Using the unnamed code with r2SCAN, we search for the pressure that gives InGaZnO4 (R3m) a volume per atom of 11.092 Å³, accepting any result within 0.030 Å³ of this value. Within the present set of calculations, the setting can take only the values 0, 2.5, 5 and 10 GPa, and values in between are not accessible.

Starting at 0 GPa, we obtain 11.644 Å³. As the current result is too high and pressure lowers the volume per atom, the search continues on the side this indicates, with 5 GPa. That run gives 11.344 Å³. Drawing a straight line through the two most recent results, we estimate that the target is reached near 9.2 GPa. We therefore run at 10 GPa, the closest available setting, and obtain 11.081 Å³. The result therefore agrees with the target of 11.092 Å³ within the tolerance, and no further runs are needed.